For AlSe (single layer), I need the biaxial strain in its plane that brings the ionisation energy to 6.16 eV, within 0.01 eV. The runs use HSE06@PBE in GPAW 26.7.0. I relaxed all crystal structures with r2SCAN before these calculations. Only -2, -1, 0, +1 and +2 % can be computed, so I stay with those.

At -1 % the result is 6.30 eV. The value is too high, and one run gives no direction. Second run at -2 %: 6.35 eV.

A linear estimate gives about +1.8 %. I take +2 %, the nearest setting, and get 6.15 eV. This is close enough to 6.16 eV. The search ends after three runs.